## Progress on finding the strain along [100] under uniaxial stress that gives ZrMoSi3Ge (Amm2) the wanted volume per atom

For ZrMoSi3Ge (Amm2) we set out to find the strain along [100] under uniaxial stress at which its volume per atom reaches 15.198 Å³, within 0.010 Å³, by calculation with PBEsol in CP2K. The calculations could only be carried out at -2.25, -1.5, -0.75 and 0 %, so the answer has to be read from these settings.

The first run, at −2.25 %, gave 15.059 Å³. The value obtained so far was too low, and since stretching a crystal usually gives it more volume, the search moved to −1.5 %, which gave 15.126 Å³. From a linear estimate based on the last two runs we expected the target at about −0.69 %, so we ran at −0.75 %, the closest setting available, and obtained 15.201 Å³. The result matches the target of 15.198 Å³ within the tolerance, and with three runs made the search was finished.